## Finding a crystal with a target change in volume per atom among point defects in crystals that contain platinum

Which of 12 point defects in crystals that contain platinum has a change in volume per atom of 4.7 %, within 0.4 %? We calculate the change in volume per atom of one candidate at a time with r2SCAN+D3(BJ) in VASP 6.6.1.

Earlier calculations already give the distance to the site's neighbours of each candidate, listed below.

```
candidate,crystal structure,defect,mean distance to neighbours (Å)
PtTe,R-3m,"Bi-doped, cell of 28 atoms",2.70
HfPtSe4,P-3m1,"La-doped, cell of 24 atoms",2.91
PtSn2S6,C2/m,"Br-doped, cell of 27 atoms",2.80
ZrTiPt2Te8,P2/m,6.25% Bi,2.77
HfPtTeSe3,Pm,16.7% I,2.85
HfPtSe2S2,Pm,"P-doped, cell of 24 atoms",2.57
Pt4Se5S3,P3m1,"P-doped, cell of 36 atoms",2.39
Hf2PtS6,P-3m1,"I-doped, cell of 36 atoms",2.92
PtSnSe4,P2/m,"In-doped, cell of 24 atoms",2.73
Pt3Te2Se2S2,P3m1,"As-doped, cell of 36 atoms",2.52
Pt4Te3Se3S2,P3m1,16.7% Cl,2.66
Pt2Se3S,Pm,25% Sb,2.66
```

For point defects in crystals that contain platinum, earlier results link the two properties: where the distance to the site's neighbours is larger, the change in volume per atom is mostly larger too. That pattern steers the search.

The first candidate is La-doped HfPtSe4, and its change in volume per atom comes out at 6.1 %. Since the value lies above the target, we choose HfPtTeSe3 with 16.7% I for its smaller distance to the site's neighbours, 2.85 Å. Its result is 4.9 %. HfPtTeSe3 with 16.7% I gives 4.9 %, close enough to 4.7 %, so we stop here.